The minimum optical phonon frequency of TiSiC2 (P3m1) should come to 117.75 cm⁻¹, give or take 2.00 cm⁻¹. We vary the biaxial strain in the (0001) plane and compute the minimum optical phonon frequency with PBEsol in Quantum ESPRESSO 7.5. Calculations exist for -1.5, 0, +1.5 and +3 % and for no other settings.

First run: 0 %, giving 91.63 cm⁻¹.
The result is below the target. A single run cannot tell the direction, so the next one is at +1.5 %. It gives 105.95 cm⁻¹.
A straight line through the last two points gives about +2.7 %. The nearest available setting is +3 %. It yields 116.84 cm⁻¹.
This lies within the tolerance of the target. The search took three runs.